We look for a crystal among 11 crystals that contain cobalt whose Debye temperature is 505.68 K, to within 7.00 K. Candidates are calculated one by one with PET-OMat-S in UPET 0.3.1. The mean atomic mass of each candidate is already known and is listed below.

```
candidate,structure,mean atomic mass (u)
FeCoPt2,Cmmm,126
CoRuSi4,P4/mmm,45
Co2NiPd,P4/mmm,71
CoNi2PdSi8,Cm,42
Hf2CoCuGe2,R3m,104
CoPt3Si4,Pm,95
Co5Ag6Ir,P3m1,95
TiCoN2,P3m1,34
Co2AsP,P-6m2,56
CoNiAs2,Pmma,67
LiFe3Co3Si3Ge,R3m,46
```

Earlier results for crystals that contain cobalt show that those with a higher mean atomic mass mostly have a lower Debye temperature. This guides the choice of the next candidate. For the first candidate, CoPt3Si4, the Debye temperature comes out as 359.75 K. Too low. Moving to a lower mean atomic mass, the search takes TiCoN2, at 34 u, which returns 508.70 K. This is the crystal we were looking for, and the search ends here.